How the minimum direct gap of BeHgS2 (R3m) responds to strain along [0001] under uniaxial stress

This search looks for the strain along [0001] under uniaxial stress that brings the minimum direct gap of BeHgS2 (R3m) to 0.623 eV. A deviation of up to 0.020 eV is accepted. All runs use PBEsol in Quantum ESPRESSO. Only the settings 0, +1.2, +2.4 and +3.6 % were available for the runs.

At 0 %, the calculation yields 0.783 eV. Since the first setting lies at one end of the range, a result that is too high leaves only one side open. The search moves to +2.4 %. This run gives 0.558 eV. By a linear estimate, the target lies at roughly +1.7 %. The run is made at +1.2 %, the nearest available setting. It returns 0.676 eV. Neither +1.2 % nor +2.4 % gives a result within the tolerance. Their results lie on opposite sides of the target of 0.623 eV. The closest value is 0.676 eV, from +1.2 %. Linear interpolation between them gives approximately +1.7 %.